The task was to find a crystal with a bulk modulus of 42.2 GPa, within 10.0 GPa, among 15 crystals of space group Immm. Calculations used PBEsol in the unnamed plane-wave code, one crystal after another.

The table shows the mean nearest-neighbour distance of the candidates, as found in earlier calculations.

| candidate | mean nearest-neighbour distance (Å) |
|---|---|
| AlIn2N3 | 2.166 |
| InCuAu2Sn2 | 2.768 |
| Y2TaP3O | 2.386 |
| Ni2Mo | 2.519 |
| CoNi4Si10 | 2.305 |
| La2TaN3O | 2.134 |
| IrRu3O8 | 1.937 |
| IrW3O8 | 1.971 |
| Mg2NiO3 | 2.084 |
| Li9Bi2Sb | 2.834 |
| Mn3Fe6SiGe2 | 2.394 |
| HfTi2C3 | 2.173 |
| Zr2HfN3 | 2.252 |
| ZrTiGe2O8 | 1.930 |
| Ta2NbC3 | 2.215 |

We relied on a trend seen in crystals of space group Immm. Where the mean nearest-neighbour distance was larger, the bulk modulus was mostly lower. The next candidate was picked on that basis.

We started with Zr2HfN3. It gave 274.2 GPa.

That was too high. So a crystal with a larger mean nearest-neighbour distance came next: Li9Bi2Sb, with 2.834 Å. It gave 31.0 GPa.

The linear estimate gave a mean nearest-neighbour distance of about 2.807 Å. InCuAu2Sn2, at 2.768 Å, was the nearest candidate left. Its result was 92.1 GPa.

The target window for mean nearest-neighbour distance was set at 2.768 Å to 2.834 Å. It followed from the earlier results and the rule that guided the search. No candidate left untried had a mean nearest-neighbour distance inside it. The nearest value was Li9Bi2Sb's, 31.0 GPa. The search ended there.